## LaPd2Sb2 (P4/nmm): finding the right biaxial strain in the (100) plane for a target in-plane stress

At which biaxial strain in the (100) plane does the in-plane stress of LaPd2Sb2 (P4/nmm) come to 0.5 GPa, give or take 0.1 GPa? We answer this with MACE-MPA-0 runs in MACE. The available settings are limited to -1, -0.5, +0.5 and +1 %, and the answer must be sought among these.

Starting point -1 %, result -1.1 GPa. With the value too low and knowing that more stretching needs more tensile stress, we step over to -0.5 %. That run gives -0.5 GPa. Drawing a straight line through the last two points puts the target near +0.33 %. So next is +0.5 %: 0.5 GPa. That matches 0.5 GPa within the tolerance. Search finished.